Finding the biaxial strain in the (001) plane that gives SnPbO3 (I4/mcm) a chosen volume per atom

At which biaxial strain in the (001) plane does the volume per atom of SnPbO3 (I4/mcm) reach 13.69 Å³ within 0.02 Å³? Determined by calculations with HSE06 in VASP. Of all settings, only -1.5, -0.75, 0, +0.75 and +1.5 % can be used for runs.

First run at 0 % gives 13.44 Å³. It is known that stretching a crystal usually gives it more volume. With the value too low, this favours +0.75 %, which gives 13.56 Å³.

The last two runs, joined by a straight line, put the target near +1.56 %. At +1.5 %, the closest setting available: 13.68 Å³. That matches 13.69 Å³ within tolerance, and the search stops here, after three runs.

The runs described above, in order:

```
strain (%)  volume per atom (Å³)
0                          13.44
0.75                       13.56
1.5                        13.68
```